This entry seeks the biaxial strain in the (111) plane at which CaS (rock salt) has a density of 2.53 g/cm³. A deviation of 0.01 g/cm³ is accepted. The runs use PBE in Quantum ESPRESSO. Only the settings -1.2, 0, +1.2 and +2.4 % are available for runs.

The first run, at +2.4 %, gives 2.50 g/cm³.

The result up to now is too low. The relevant fact is that stretching a crystal usually lowers its density. This points toward 0 %. At 0 % the value is 2.57 g/cm³.

The last two runs define a straight line. It meets the target at about +1.4 %. At +1.2 %, the nearest setting, the value is 2.53 g/cm³.

This is close enough to the target. No further runs are needed.